**Biaxial strain in the (0001) plane needed for a given maximum zone-centre vibration frequency of NiO (R-3m)**

The question is at which biaxial strain in the (0001) plane the maximum zone-centre vibration frequency of NiO (R-3m) reaches 732.4 cm⁻¹, within 2.0 cm⁻¹. Calculations with rigid-ion Morse in LAMMPS answer it. Runs are available only at -3, -2, -1 and 0 %.

The first setting is 0 %. It gives 722.5 cm⁻¹.

The starting setting was the most extreme one available. Its value fell short of the target. Settings on the far side do not exist, so the search moved the other way. With -2 %, the value is 744.3 cm⁻¹.

A straight line through the last two results meets the target near -0.9 %. The run at -1 % gives 733.3 cm⁻¹.

This is within the tolerance of the target, so the search stops.